**Reaching a target maximum zone-centre vibration frequency for CdO (zinc blende) by adjusting the share of Cd replaced by Mg**

Our task concerns CdO (zinc blende). We look for the share of Cd replaced by Mg at which its maximum zone-centre vibration frequency is 523 cm⁻¹, within 4 cm⁻¹. The calculations use PBE+D3(BJ) and run in VASP. Keep in mind that only a few settings are available. They are 0, 25, 50, 75 and 100 %.

We begin at 100 %. The first run gives 534 cm⁻¹.

The first run sat at one end of the range of settings, and its result came out too high. That leaves settings on one side only. The next run, at 75 %, gives 525 cm⁻¹. This result is within the tolerance. No more runs are needed.